# Which of the crystals that contain tin had the wanted formation energy

To find which of 13 crystals that contain tin reached a formation energy of −1.6962 eV/atom, within 0.1000 eV/atom, candidates were calculated singly with PBEsol in VASP 6.6.1. Below are the candidates together with their mean nearest-neighbour distance, as found in earlier calculations.

| candidate | structure | mean nearest-neighbour distance (Å) |
|---|---|---|
| Ti2SnBrN3 | P4/mmm | 2.2076 |
| Ge2Sn | antifluorite | 2.8882 |
| Sc2TiSnO7 | Cm | 1.9103 |
| GeSn3 | P-4m2 | 2.7182 |
| Fe6SiGe2Sn3 | P3m1 | 2.4683 |
| Ni4Ag2Au3Sn3 | P-3m1 | 2.6221 |
| SiGe2SnO8 | Cmm2 | 1.8521 |
| In2CdSnAs3P | P1 | 2.5768 |
| Ge3Sn2Te4Se | Cm | 2.8139 |
| Ba3HfSn2O9 | P-3m1 | 2.2379 |
| GeSnO4 | Pmn2_1 | 1.9411 |
| HfRuSn2O6 | P4/mmm | 2.1437 |
| MgSnS2 | P4/mmm | 2.7501 |

Among crystals that contain tin, a larger mean nearest-neighbour distance had mostly gone together with a higher formation energy in earlier results. The search made use of this.

The search began with In2CdSnAs3P, which gave −0.1290 eV/atom.

Too high, and the search moved to a smaller mean nearest-neighbour distance, choosing HfRuSn2O6 (2.1437 Å), which gave −1.7208 eV/atom.

This was the crystal in question, since its value lay within the tolerance of the target.